The question is at which pressure the volume per atom of CdO (CsCl type) reaches 11.68 Å³, within 0.04 Å³. I answered it with M06-SX calculations in VASP 6.6.1. I can only run the calculations at 0, 3, 6 and 12 GPa, so the answer has to come from one of those settings.

First I tried 12 GPa. That gives 11.35 Å³. At this point the value is too low. Since pressure lowers the volume per atom, I moved to 3 GPa, which gave 11.89 Å³. Linearly, the last two runs point to about 6.5 GPa. I used 6 GPa, the nearest available setting, which comes out at 11.70 Å³. This is close enough to 11.68 Å³, so no further runs were needed.